Among 9 crystals of space group Fmm2, I looked for one with a Debye temperature of 441.46 K within 10.00 K, calculating the Debye temperature with r2SCAN in the unnamed code for one candidate at a time.

Earlier calculations provide the volume per atom for each of the candidates. These values are collected in the table below.

```json
[
  {"candidate": "TiZnCu2Se2S2", "volume per atom (Å³)": 20.31},
  {"candidate": "Si3Sn", "volume per atom (Å³)": 24.72},
  {"candidate": "Si9GeSn2", "volume per atom (Å³)": 23.72},
  {"candidate": "ZnCu2SnSe2S2", "volume per atom (Å³)": 21.40},
  {"candidate": "Si9Ge2Sn", "volume per atom (Å³)": 22.77},
  {"candidate": "Si3Ge", "volume per atom (Å³)": 21.89},
  {"candidate": "GaIn3Sb2As2", "volume per atom (Å³)": 30.17},
  {"candidate": "ZnCd3Te2Se2", "volume per atom (Å³)": 30.22},
  {"candidate": "Sc2Ag2TeSe3", "volume per atom (Å³)": 29.05}
]
```

The choice of candidates was guided by earlier results for crystals of space group Fmm2, in which a larger volume per atom was mostly accompanied by a lower Debye temperature. The search opened with Si3Sn, which yielded 391.56 K. With the result too low, I selected Si9GeSn2, which has a smaller volume per atom of 23.72 Å³. It yielded 417.54 K. A linear estimate from the last two results places the target near a volume per atom of 22.80 Å³. The nearest remaining candidate is Si9Ge2Sn, with 22.77 Å³, which gave 447.57 K. This matches the target of 441.46 K within the tolerance, so the search ended here after three runs.